**The elastic constant C44 across crystals that contain nickel and the crystal closest to a target**

We are looking among 16 crystals that contain nickel for one with an elastic constant C44 of 60 GPa, give or take 4 GPa. Each candidate is calculated separately with PET-OMat-S in UPET 0.3.1. The table shows the volume per atom of every candidate, taken from earlier calculations.

| candidate | structure | volume per atom (Å³) |
|---|---|---|
| FeNi2Bi3S8 | R-3m | 21.261 |
| LaNiAg | P-6m2 | 22.436 |
| CoNi2Cu | R3m | 11.018 |
| ThNiPb | P-62m | 22.821 |
| Zn2CdNi | P4/mmm | 15.299 |
| Ni2AuPd | I-4m2 | 13.783 |
| NbGaNi2 | P4/mmm | 13.307 |
| VNiSi | P-62m | 12.266 |
| Ni4Cu5Sn3 | P3m1 | 13.656 |
| Ni2AsI | P-6m2 | 17.869 |
| NiAuPdSn | P3m1 | 18.622 |
| Fe2Ni | I4/mmm | 11.396 |
| TiNiF6 | Fm-3m | 14.806 |
| Ni4AgPdSn2 | R3m | 14.667 |
| CoNiMo | P3m1 | 12.595 |
| Ti2Al9Ni2Cu2 | P3m1 | 15.656 |

Earlier results for crystals that contain nickel show that those with a larger volume per atom mostly have a lower elastic constant C44. We use this to choose the next candidate.

The first calculation, for ThNiPb, gives an elastic constant C44 of 36 GPa. Too low, which points to a smaller volume per atom. FeNi2Bi3S8, at 21.261 Å³, gives 28 GPa. FeNi2Bi3S8 went the wrong way despite its volume per atom. So volume per atom alone does not decide it, and the search goes on. Since that is too low, we choose Ni2AsI, with a smaller volume per atom of 17.869 Å³, and obtain 8 GPa. That run for Ni2AsI moved away from the target. Volume per atom does not settle it by itself, and we carry on. Since that is too low, we choose CoNiMo, with a smaller volume per atom of 12.595 Å³, and obtain 78 GPa. From the last two results, a straight line gives a volume per atom of about 13.951 Å³. Closest among the rest is Ni2AuPd at 13.783 Å³, which gives 62 GPa. That is close enough to 60 GPa. This crystal is the answer, and the search took five runs.